Adjusting the pressure to obtain the required lattice parameter a in HfB2 (P6/mmm)

The question addressed here is which pressure gives HfB2 (P6/mmm) a lattice parameter a of 3.116 Å, to within 0.003 Å. Runs are carried out with PBEsol in Quantum ESPRESSO. The set of permitted settings is limited to 0, 4, 8, 12 and 16 GPa, and any run must use one of these.

The search begins at 12 GPa, where the value is 3.088 Å. The value so far is too low. Since pressure usually shortens the lattice parameters, the next setting lies on the side this indicates, and 4 GPa gives 3.114 Å. The target is reached to within tolerance, and the search ends.